**Finding a chosen formation energy in one of the crystals that contain selenium**

Which of 9 crystals that contain selenium has a formation energy of -0.6964 eV/atom, within 0.0300 eV/atom? The formation energy is calculated for one candidate at a time, with r2SCAN in VASP.

Already available for all candidates: the mean atomic mass.

| candidate | mean atomic mass (u) |
|---|---|
| Hg6Te5Se (P2/m) | 160.0 |
| Ge3Te2Se (I4/mmm) | 92.0 |
| Mg3Te2Se (C2/m) | 67.8 |
| GeSb2Se4 (R-3m) | 90.3 |
| NaGaSe2 (R-3m) | 62.7 |
| SnPb4Se2S3 (I4mm) | 120.2 |
| TiCdCu2Se4 (I-42m) | 75.4 |
| ZnPb2Te2Se (I4/mmm) | 135.7 |
| Pb3Se2S (Immm) | 135.3 |

Known trend for crystals that contain selenium: mean atomic mass and formation energy mostly rise together. The choice of candidates follows this.

GeSb2Se4 is calculated first. It gives 0.0155 eV/atom.

That is too high. Next comes a crystal with a lower mean atomic mass: NaGaSe2, at 62.7 u. It gives -0.8778 eV/atom.

A straight line through the last two results puts the target at a mean atomic mass of about 68.3 u. Mg3Te2Se comes nearest among those left, at 67.8 u. It gives -1.1120 eV/atom.

Mg3Te2Se went the wrong way. So the mean atomic mass alone does not decide the result. The search continues. Being below the target, this points to a higher mean atomic mass, so we try TiCdCu2Se4 at 75.4 u. It yields -0.7013 eV/atom.

With -0.7013 eV/atom, TiCdCu2Se4 meets the target. Four runs were needed.